The search concerns Ta (bcc) and asks which biaxial strain in the (001) plane brings its in-plane stress to -4.016 GPa, within 0.500 GPa. The answer is obtained from PBEsol calculations in Quantum ESPRESSO 7.5. Calculations are available only at -2, -1, +1 and +2 %.

Starting at -2 %, the calculation gives -5.663 GPa. So far the result is too low. It is known that more stretching needs more tensile stress. The search therefore moves to +1 %, and the result there is 2.565 GPa. The last two results, joined by a straight line, point to about -1.4 %. The nearest available setting is used, at -1 %, and gives -2.943 GPa. Between the neighbouring settings -2 % and -1 % the result passes through -4.016 GPa, but neither setting gives a value within the tolerance. The closest result, -2.943 GPa, belongs to -1 %. A linear estimate places the target at about -1.4 %.